At which biaxial strain in the (001) plane does Cd2FeAgTe4 (Cm) have a mean nearest-neighbour distance of 2.744 Å, to within 0.001 Å? We address this with SevenNet-l3i5 calculations in SevenNet 0.13.0. The set of possible settings was limited to 0, +1, +2 and +3 %.

The starting point is 0 %. It gives 2.736 Å.

The value obtained so far is too low. Since stretching a crystal usually moves its atoms apart, the search moves to +1 %. This run gives 2.744 Å.

The result is within the tolerance. No further runs are needed.